## Which of the crystals of space group Pnc2 has the wanted band gap

Among 9 crystals of space group Pnc2, one is wanted with a band gap of 4.2 eV, give or take 0.1 eV. The band gap comes from r2SCAN calculations in the unnamed code, run for one candidate at a time.

The mean atomic mass of each candidate is already known and listed below.

| candidate | mean atomic mass (u) |
|---|---|
| TiVO4 | 27.1 |
| HfSnO4 | 60.2 |
| NbAlO4 | 30.6 |
| ZrHfO4 | 55.6 |
| TaAlO4 | 45.3 |
| Y4S3O3 | 50.0 |
| ScTaO4 | 48.3 |
| ZrTiO4 | 33.8 |
| SnSiO4 | 35.1 |

For crystals of space group Pnc2, earlier results point to a simple pattern: the mean atomic mass and the band gap tend to rise together. A higher mean atomic mass mostly means a larger band gap, and the choice follows from that.

The first crystal calculated is ZrTiO4. Its band gap is 3.6 eV. That is below the target. Next comes TaAlO4, with a higher mean atomic mass of 45.3 u, and it gives 4.1 eV. This is the crystal that was being looked for, so the search ends here.